# Finding the strain along [110] under uniaxial stress that gives KLi2AuO2 (I4mm) the right volume per atom

The aim here is to find the strain along [110] under uniaxial stress at which the volume per atom of KLi2AuO2 (I4mm) reaches 14.974 Å³, within 0.008 Å³. Calculations with PBE in ABINIT provide the answer. Runs are available at 0, +0.5, +1 and +1.5 % and at no other settings.

Starting at 0 %, the calculation returns 14.919 Å³. So far the result is too low. Physics offers a guide here: stretching a crystal usually gives it more volume. Following that hint, the next run uses +0.5 % and yields 14.975 Å³. This result is close enough to the target of 14.974 Å³, and the search stops. An interpolation between the runs puts the point of exactly 14.974 Å³ at roughly +0.491 %.